We want to know at which biaxial strain in the (110) plane the band gap of SrF2 (fluorite) comes to 7.523 eV, allowing a deviation of 0.005 eV. Calculations with r2SCAN in the unnamed code give the answer. Calculations are available at -0.5, 0, +0.5 and +1 % and at no other settings.

A first calculation at 0 % yields 7.600 eV. The result lies too high. One point alone does not show the trend, so we add a run at -0.5 %, which yields 7.617 eV. That step moved away from the target. We therefore go to the other side, to +0.5 %, which gives 7.561 eV. The last two runs define a straight line, which crosses the target at about +1.18 %. At +1 %, the nearest available setting, the result is 7.522 eV. This meets the tolerance, and the search finishes.

All runs described so far are summarised below, in the order in which they were performed.

\begin{tabular}{lr}
\hline
strain (\%) & band gap (eV) \\
\hline
0 & 7.600 \\
-0.5 & 7.617 \\
0.5 & 7.561 \\
1 & 7.522 \\
\hline
\end{tabular}